Search among crystals that contain silver for a wanted density of states near the Fermi level

We searched 12 crystals that contain silver for one with a density of states near the Fermi level of 0.726 states/eV per atom, within 0.020 states/eV per atom, calculating the density of states near the Fermi level of each candidate in turn with rev-vdW-DF2 in CP2K. Structural relaxation had been carried out earlier with r2SCAN, and the relaxed structures were used as given. For all candidates, the mean atomic mass was available in advance, as listed in the following table.

| candidate | structure | mean atomic mass (u) |
|---|---|---|
| InAg6Sn | Fm-3m | 110.1 |
| AlAg5 | P-62m | 94.4 |
| Ag2Te | Cmce | 114.4 |
| AgAu3Pd | P3m1 | 161.0 |
| Ag2Mo3 | C2/m | 100.7 |
| Ag2Se | Cmce | 98.2 |
| ZrAg | P4/nmm | 99.5 |
| ScAgGe | P-62m | 75.2 |
| LiAg3Pd2H4 | Amm2 | 54.7 |
| Al7Ag | Fm-3m | 37.1 |
| TaAg2 | P6_422 | 132.2 |
| AgAu2Pt3 | C2 | 181.2 |

Previous results for crystals that contain silver pointed to a higher density of states near the Fermi level in those with a higher mean atomic mass, and this served as the guide for the search. We started with Ag2Se, which gave 0.072 states/eV per atom. Since the value was too low, the next candidate had a higher mean atomic mass. This was AgAu3Pd, with a mean atomic mass of 161.0 u, and it gave 0.327 states/eV per atom. With the result too low, we chose AgAu2Pt3, whose mean atomic mass of 181.2 u was higher. Its calculation gave 0.739 states/eV per atom. With this result close enough to 0.726 states/eV per atom, the search among the crystals was complete.